Search over biaxial strain in the (100) plane for the wanted strain normal to the plane of Si2GeO6 (C222)

For Si2GeO6 (C222), we are looking for the biaxial strain in the (100) plane that gives a strain normal to the plane of -1.643 % within 0.300 %. Each run is a PBEsol calculation in GPAW 26.7.0. Runs are only possible at -3, -1.5, +1.5 and +3 %.

At -1.5 %, the starting point, the result is 1.504 %. So far the result is too high. Since a crystal that is stretched in a plane usually gets thinner across it, we moved to +1.5 % next, and that gave -1.487 %. We are now within the tolerance of the target, so no further runs are needed. In total the search took two runs.